# Finding the pressure at which AlInCu2O4 (P-6m2) reaches a wanted lattice parameter a

We look for the pressure at which AlInCu2O4 (P-6m2) has a lattice parameter a of 3.05 Å (to within 0.01 Å), using MACE-MPA-0 in MACE 0.3.16. Runs can be performed at 0, 2, 4 and 6 GPa, but not at any intermediate setting.

Our first run is at 0 GPa and gives 3.12 Å. So far the value is too high. We know that pressure usually shortens the lattice parameters, so the search continues with 4 GPa and obtains 3.07 Å. A linear estimate from the last two results points to about 5.6 GPa, so we run at 6 GPa and obtain 3.05 Å. This lies within the tolerance, which completes the search.